We want to find the biaxial strain in the (010) plane that brings the mean nearest-neighbour distance of Ni2Ir2SiGe3 (Pm) to 2.383 Å, with a tolerance of 0.001 Å, using PBEsol calculations in VASP. We are restricted to the settings -1.5, 0, +1.5 and +3 %, and no other runs can be performed.

Our first run is made at 0 %, and it gives 2.389 Å.

So far the value is too high. Since stretching a crystal usually moves its atoms apart, the next setting should lie on the side that corrects this, and we therefore try -1.5 %, which gives 2.383 Å. This is within the tolerance of the target, so the search ends here.